Which of 11 crystals that contain indium has a minimum direct gap of 1.183 eV, within 0.100 eV? The minimum direct gap is calculated for one candidate at a time, with r2SCAN in the unnamed code.

Earlier calculations give the mean nearest-neighbour distance of each candidate. The table lists them.

```
candidate	structure	mean nearest-neighbour distance (Å)
AlIn3Sb3As	R3m	2.647
Al5InSb6	P3m1	2.690
YInN2	P4/nmm	2.286
Y2ScInN4	R-3m	2.352
AlGaIn2N4	Pm	1.972
In5AsP3N	Imm2	2.467
Al2In3P5	I-4m2	2.467
LuGaIn2O6	R3	2.052
NbInO4	P2/c	1.955
ScAlGa4In2Se12	P1	2.498
GaIn3P4	Pmm2	2.462
```

For crystals that contain indium, those with a larger mean nearest-neighbour distance mostly have a smaller minimum direct gap. This guides the choice.

First candidate: NbInO4. Result: 3.885 eV.

Above the target. The next candidate, AlIn3Sb3As, has a larger mean nearest-neighbour distance of 2.647 Å. It gives 0.397 eV.

The last two results give a straight line. The target lies at a mean nearest-neighbour distance of about 2.491 Å. Of the candidates left, ScAlGa4In2Se12 is closest (2.498 Å). It gives 1.067 eV.

The result is below the target. We pick a crystal with a smaller mean nearest-neighbour distance. This is In5AsP3N, at 2.467 Å. It gives 0.200 eV.

In5AsP3N went the wrong way, against the rule of thumb. The mean nearest-neighbour distance alone does not decide the result. We continue. To bring the value up, the next candidate has a smaller mean nearest-neighbour distance: YInN2 (2.286 Å). The result is 1.212 eV.

This crystal matches the target. The search ends.